Setting biaxial strain in the (0001) plane so that Si3Ge4Sn2C (R3m) has the wanted mean nearest-neighbour distance

We look for the biaxial strain in the (0001) plane that brings the mean nearest-neighbour distance of Si3Ge4Sn2C (R3m) to 2.3756 Å, within 0.0020 Å, calculating each setting with GFN1-xTB in tblite. We can only run the calculations at -1.5, 0, +1.5 and +3 %.

We start at 0 % and get 2.3548 Å. Our value is too low, and stretching a crystal usually moves its atoms apart. The search therefore moves to +1.5 %, where we get 2.3681 Å.

The linear estimate from the last two runs puts the target near +2.3 %. We run at +3 %, the closest setting available, and get 2.3769 Å. This meets the target of 2.3756 Å within the tolerance. The search is complete.